Search among films that contain cadmium for a given surface energy

Target: a surface energy of 0.25 J/m², within 0.04 J/m², among 9 films that contain cadmium. Each candidate is calculated in turn with r2SCAN in the unnamed code. Known mean nearest-neighbour distance of the candidates, from previous calculations:

```
candidate           crystal structure    film  mean nearest-neighbour distance (Å)
ZnCdSe2(11-20)                   P3m1   8.2 Å                               2.4604
Mg2Cd2HgTeSe4(100)                 C2   9.7 Å                               2.5741
ScInCdO4(11-20)                   R3m   6.8 Å                               2.0732
Cd2Ag3BiO6(010)                  C2/m  15.2 Å                               2.1079
Mg2CdHgTe4(11-20)                P3m1  11.4 Å                               2.7727
ZnCd2Te3(100)                    Imm2   4.5 Å                               2.6425
Cd2HgSeS2(010)                     Cm   8.3 Å                               2.5082
CdSn4Se5(110)                    I4/m  13.2 Å                               2.7307
Cd2SiO4(010)                     Pbam   9.7 Å                               1.9050
```

The choice was guided by earlier results for films that contain cadmium: where the mean nearest-neighbour distance is larger, the surface energy is mostly lower. Mg2Cd2HgTeSe4(100) is calculated first. Its surface energy comes out as 0.60 J/m². Too high. Next comes Mg2CdHgTe4(11-20), whose mean nearest-neighbour distance is larger (2.7727 Å). Result: 0.26 J/m². This crystal is the one sought, and the search ends.